Thickness of a film with (110) faces as a control on the minimum direct gap of BaSrO2 (P4/mmm)

We ask at which thickness of a film with (110) faces the minimum direct gap of BaSrO2 (P4/mmm) reaches 1.80 eV, within 0.02 eV, and answer this with optB88-vdW calculations in CP2K 2026.2. The geometries were taken from an earlier relaxation with PBE. No settings other than 5.4, 8.2, 10.9 and 13.6 Å were considered in the runs.

A first calculation at 5.4 Å gives a value of 1.57 eV. A value that is too low at the very end of the range leaves only one direction open. The search accordingly moves to 8.2 Å, where the result is 1.79 eV. The value falls within the tolerance, and the search stops here, having used two runs.